Selection of a crystal with a given ionisation energy from films with (100) faces

Target: ionisation energy of 7.16 eV, tolerance 0.20 eV. Candidates: 10 films with (100) faces. Method: r2SCAN. Program: the unnamed code. Calculations are made one candidate at a time. The mean nearest-neighbour distance of each candidate, known from earlier calculations, is listed below.

| candidate | crystal structure | film | mean nearest-neighbour distance (Å) |
|---|---|---|---|
| SnSiO4(100) | P-42_1m | 9.1 Å | 1.747 |
| ThSO(100) | P4/nmm | 7.9 Å | 2.483 |
| SiO2(100) | – | 8 Å, O at the surface | 1.730 |
| CaLi2SiO4(100) | I-42m | 10.0 Å | 1.788 |
| Al2CuAsSe2(100) | I-4m2 | 7.9 Å | 2.381 |
| Ba2PdO3(100) | Immm | 3.9 Å | 2.198 |
| Na3VO4(100) | I-42m | 5.0 Å | 1.878 |
| CaZnBiF(100) | P4/nmm | 8.4 Å | 2.454 |
| GaInSb2(100) | Pmn2_1 | 4.5 Å | 2.662 |
| Sr2TaGaO6(100) | I4/m | 5.5 Å | 1.984 |

In earlier results for films with (100) faces, crystals with a larger mean nearest-neighbour distance mostly had a lower ionisation energy, and this is used to direct the search.

1. Candidate 1: Ba2PdO3(100). Calculated ionisation energy: 1.70 eV.
2. Since the value falls short of the target, the search moves to a smaller mean nearest-neighbour distance. SnSiO4(100), at 1.747 Å, gives 7.72 eV.
3. A straight line through the last two results puts the target at a mean nearest-neighbour distance of about 1.789 Å. Of the remaining candidates, CaLi2SiO4(100) (1.788 Å) comes nearest. It gives 7.10 eV.

This is the crystal that was looked for. No further candidates are examined.